We seek, among 8 crystals of space group P4/mmm that contain bromine, a crystal with a density of states near the Fermi level of 1.165 states/eV per atom. A deviation of 0.020 states/eV per atom is accepted. Each candidate is calculated separately with PBEsol, using VASP.

The table below gives the volume per atom of each candidate, taken from earlier calculations.

| candidate | volume per atom (Å³) |
|---|---|
| Cs2InAuBr6 | 32.7 |
| Ga2PBr | 19.5 |
| BaNa2BrN | 24.7 |
| Sc2PBr | 18.0 |
| Cs2AgSbBr6 | 34.5 |
| Cs2ScCuBr6 | 30.4 |
| RbAu3IBrCl2 | 26.9 |
| CsScBr2Cl | 29.2 |

Earlier results suggest a rule that holds for crystals of space group P4/mmm that contain bromine. Where the volume per atom is larger, the density of states near the Fermi level is mostly lower. We follow this rule in choosing candidates.

1. The search starts with RbAu3IBrCl2, which gives 0.255 states/eV per atom.
2. The value is too low. A smaller volume per atom is called for, so Sc2PBr comes next (18.0 Å³). The result is 1.165 states/eV per atom.

With this result the target is met. The search ends here.